The task is to find which of 15 indium vacancies has a defect formation energy of 5.5 eV, to within 0.3 eV. We work through the candidates one by one. The calculations use PBEsol in VASP. The following table gives the outward shift of the neighbours of every candidate, taken from earlier calculations.

| candidate | crystal structure | defect | mean outward shift of neighbours (Å) |
|---|---|---|---|
| AlIn2N3 | P3m1 | In vacancy (site 1 of 2), cell of 23 atoms | 0.140 |
| YInO3 | R32 | In vacancy, cell of 29 atoms | 0.334 |
| Al2InSb3 | I-4m2 | In vacancy, cell of 29 atoms | -0.467 |
| AlIn5N6 | P3m1 | In vacancy (site 3 of 5), cell of 35 atoms | 0.144 |
| Al2GaInO6 | R3 | In vacancy, cell of 39 atoms | 0.105 |
| In2SbP | R3m | In vacancy (next to 1 P and 3 Sb), cell of 31 atoms | -0.488 |
| In4CuAg | I422 | In vacancy, cell of 23 atoms | -0.052 |
| InAs | wurtzite | In vacancy, cell of 35 atoms | -0.335 |
| Zn2InCuSe4 | I-42m | In vacancy, cell of 31 atoms | -0.200 |
| In3AsP2 | I-4m2 | In vacancy (next to 4 P), cell of 29 atoms | -0.226 |
| LiInAg2 | Heusler | In vacancy, cell of 31 atoms | -0.221 |
| YSc2In3N6 | P3m1 | In vacancy (site 1 of 3), cell of 35 atoms | 0.158 |
| Ga2InAsP2 | Cm | In vacancy, cell of 35 atoms | -0.256 |
| Al5InN6 | P3m1 | In vacancy, cell of 47 atoms | 0.055 |
| In8As7P | I-42m | In vacancy (next to 3 As and 1 P), cell of 31 atoms | -0.320 |

Among indium vacancies, a larger outward shift of the neighbours mostly goes with a higher defect formation energy. This is known from earlier results. It guided my choice. We start with the In vacancy in In8As7P. The result is 3.4 eV. The value is too low, so the next crystal needs a larger outward shift of the neighbours. We try the In vacancy in Zn2InCuSe4 (-0.200 Å) and get 3.0 eV. The result for the In vacancy in Zn2InCuSe4 moved away from the target. This goes against the rule of thumb. So outward shift of the neighbours is not all that counts. We continue the search. Since the result is too low, we look for a larger outward shift of the neighbours. The In vacancy in Al2GaInO6 has 0.105 Å. Its result is 8.0 eV. Fitting a straight line to the last two results, we expect the target at an outward shift of the neighbours of about -0.048 Å. The best match left is the In vacancy in In4CuAg, with -0.052 Å. This gives 0.8 eV. We draw a straight line through the last two results. It meets the target at an outward shift of the neighbours of about 0.050 Å. The nearest remaining crystal is the In vacancy in Al5InN6 (0.055 Å). Its result is 5.3 eV. The In vacancy in Al5InN6 meets the target of 5.5 eV with 5.3 eV. This took five runs.